## Na2Sb4O11 (R-3c): biaxial strain in the (10-10) plane required for a given volume per atom

The aim was to find the biaxial strain in the (10-10) plane at which the volume per atom of Na2Sb4O11 (R-3c) reached 11.6 Å³, within 0.1 Å³. This was determined by calculations with r2SCAN in VASP. The available settings were limited to -1, 0, +1 and +2 %, and no runs were made at other values.

At 0 %, the starting point, the result was 11.8 Å³.

The value so far was too high. Since stretching a crystal usually gives it more volume, the next run used -1 %, which gave 11.6 Å³.

The result lay within the tolerance around the target of 11.6 Å³, so no further run was made.